This search targets a maximum zone-centre phonon frequency without LO shift of 374.84 cm⁻¹, within 0.70 cm⁻¹, for Si2GeSn (P3m1). The variable is the biaxial strain in the (0001) plane, and PBE calculations in CP2K supply each value. We restrict the runs to -2, -1, 0, +1 and +2 %, and no intermediate settings are computed.

The first run, at +1 %, gives 365.95 cm⁻¹. The value lies below the target. One run alone does not reveal the direction, so we try +2 % next and obtain 360.91 cm⁻¹.

The linear estimate from the last two runs points to about -0.8 %. We run the nearest available setting, -1 %, and obtain 372.11 cm⁻¹. Drawing a straight line through the two latest results puts the target near -1.7 %. At -2 %, the closest setting on offer, the result is 374.94 cm⁻¹. This meets the target of 374.84 cm⁻¹ within the tolerance, so no further runs are needed.